The task is to find which of 10 crystals of space group Amm2 that contain carbon has a mean nearest-neighbour distance of 2.2605 Å, to within 0.0200 Å. The mean nearest-neighbour distance is calculated for one candidate at a time with GFN1-xTB in tblite 0.8.0. The following table gives the known mean atomic mass for every candidate.

```
candidate	mean atomic mass (u)
TiSi3C4	22.5
SiC7	14.0
Ti3MoCN3	36.7
Ge5C3	49.9
Ge7C	65.1
Si2Ge3Sn2C	65.4
Ge15C	68.8
Si8GeSn6C	63.8
ZrSi3C4	27.9
HfSi3C4	38.8
```

Earlier results for crystals of space group Amm2 that contain carbon show that those with a higher mean atomic mass mostly have a larger mean nearest-neighbour distance. This guides the choice of candidates. ZrSi3C4 was calculated first and gives 1.9569 Å. Next comes Ge5C3, chosen for its higher mean atomic mass of 49.9 u because the last result was too low, and it yields 2.0292 Å. This is below the target, so a crystal with a higher mean atomic mass was chosen next: Si2Ge3Sn2C, whose mean atomic mass is 65.4 u. It gives 2.2548 Å. That identifies the crystal sought. The search is complete after three runs.